The question here was which of the 10 indium vacancies reaches a defect formation energy of 6.00 eV to within 0.10 eV. I used PET-OMat-S+D3(BJ) in UPET and calculated the candidates one after the other. For each candidate, the maximum shift of a host atom is known from earlier calculations, as shown in the following table.

| candidate | crystal structure | defect | max. shift of a host atom (Å) |
|---|---|---|---|
| In2HgTe4 | I-4 | In vacancy (site 1 of 2), cell of 34 atoms | 1.1 |
| GaInSeS | P3m1 | In vacancy (next to 1 Ga and 3 S), cell of 31 atoms | 0.7 |
| Sc5In2N7 | C2/m | In vacancy, cell of 27 atoms | 0.1 |
| Al2GaInN4 | P-42m | In vacancy, cell of 63 atoms | 0.1 |
| In5Sb3As2 | R3m | In vacancy (site 5 of 5), cell of 29 atoms | 2.3 |
| In5As2P2N | R3m | In vacancy (site 2 of 5), cell of 29 atoms | 0.8 |
| AlGa2InO6 | R3 | In vacancy, cell of 39 atoms | 0.3 |
| Al2Ga3In3N8 | Cm | In vacancy (site 3 of 3), cell of 31 atoms | 0.1 |
| Ga3InS4 | P3m1 | In vacancy, cell of 31 atoms | 1.3 |
| GaInAsP | P3m1 | In vacancy, cell of 35 atoms | 0.4 |

I chose the next candidate based on earlier results for indium vacancies, where a larger maximum shift of a host atom usually comes with a lower defect formation energy.

1. I started with the In vacancy in In5Sb3As2, which gave 2.11 eV.
2. Since the result was below the target, I moved to a smaller maximum shift of a host atom and tried the In vacancy in In5As2P2N (0.8 Å), which gave 3.02 eV.
3. This was too low, so I chose a crystal with a smaller maximum shift of a host atom next: the In vacancy in Al2GaInN4, whose maximum shift of a host atom is 0.1 Å. It gave 6.02 eV.

This crystal matches the target of 6.00 eV within the tolerance, which ended my search.